The aim is to find the volume per atom at which CuO (zinc blende) has a pressure of 5.3 GPa to within 1.0 GPa. Each run is a PBE calculation in VASP. No settings other than 10.882, 11.224, 11.564, 11.848, 12.1 and 13.109 Å³ can be run.

At 10.882 Å³, the first calculation yields 10.6 GPa.

The search moves to 11.224 Å³, because the value is too high and a smaller volume means a higher pressure. The result there is 5.3 GPa. The tolerance is met, and the search concludes.